To find the pressure at which Hf3Nb3Al2C4 (P3m1) has a lattice parameter a of 3.1720 Å (within 0.0030 Å), calculations were run with SevenNet-0 using SevenNet. The data set contains runs for 0, 2, 4, 6 and 8 GPa, and for no other settings.

A first run is made at 0 GPa. It gives 3.2177 Å.

At this point the value is too high. The search continues on the side given by the fact that pressure usually shortens the lattice parameters, which leads to 2 GPa and a result of 3.2035 Å.

Drawing a straight line through the last two results puts the target near 6.4 GPa. The closest setting that can be used is 6 GPa, and it gives 3.1770 Å.

The result came closer to the target but did not reach it, so the search continues to 8 GPa. There the result is 3.1642 Å.

Between the neighbouring settings 6 GPa and 8 GPa, the result passes through the target of 3.1720 Å. Neither of the two results is within the tolerance, however, so no setting is accepted. The closest result comes from 6 GPa and is 3.1770 Å. A linear estimate places the target at about 6.8 GPa.